## Setting the strain along [100] under uniaxial stress to get the target mean nearest-neighbour distance for ZnCd3Se4 (Pm)

My goal was a mean nearest-neighbour distance of 2.5477 Å for ZnCd3Se4 (Pm), within 0.0005 Å, by adjusting the strain along [100] under uniaxial stress. I did the calculations in LAMMPS at the Stillinger-Weber level. Of all the settings, only 0, +0.8, +1.6 and +2.4 % are open to me for runs.

The first calculation was at +2.4 %. It came out at 2.5499 Å.

The value so far was too high. Since stretching a crystal usually moves its atoms apart, I knew which side to go to, and the next run at +1.6 % gave 2.5474 Å.

This is close enough to 2.5477 Å, and the search ended with that run.

Interpolating between the runs, exactly 2.5477 Å would be reached at about +1.696 %.